Using the unnamed code with HISS, we calculate the ionisation energy of 14 films that contain oxygen one at a time, until one reaches 5.634 eV within 0.200 eV. The crystal structures used here had been relaxed beforehand with HSE06. The following table gives the band gap for each candidate, as obtained in earlier calculations.

| candidate | crystal structure | film | band gap (eV) |
|---|---|---|---|
| HfO2(110) | Pca2_1 | 3.6 Å | 6.40 |
| ScVO4(001) | I4_1/a | 7.9 Å | 4.75 |
| Sr2SnO4(110) | Cmce | 10.4 Å | 4.58 |
| MgTiO3(11-20) | R3c | 10.1 Å | 5.33 |
| GeO2(10-11) | P3_121 | 13.8 Å | 3.03 |
| Pb3O4(100) | Pbam | 6.8 Å | 3.16 |
| Li2O(311) | antifluorite | 5.5 Å | 4.05 |
| K2Ge2Pb2O7(10-10) | P-3 | 15.0 Å | 4.25 |
| MoO2(110) | fluorite | 8.7 Å | 2.90 |
| Ti3Pb2O8(110) | C2/m | 5.3 Å | 4.80 |
| SrTa2O6(11-20) | P-31m | 5.3 Å | 6.71 |
| Bi2SO2(001) | Pnnm | 7.6 Å | 2.76 |
| TeO2(100) | P2_12_12_1 | 6.4 Å | 4.32 |
| Ca2Ge3O8(110) | C2/m | 10.3 Å | 5.78 |

Earlier results for films that contain oxygen show that those with a larger band gap mostly have a higher ionisation energy. We use this to guide the choice of candidates.

The first candidate is GeO2(10-11), and its ionisation energy comes out as 9.407 eV. That lies above the target, so we look for a smaller band gap. The choice is Bi2SO2(001), whose band gap is 2.76 eV, and the result is 5.673 eV. That matches the target of 5.634 eV, so this is the crystal we wanted, and the search is complete after two runs.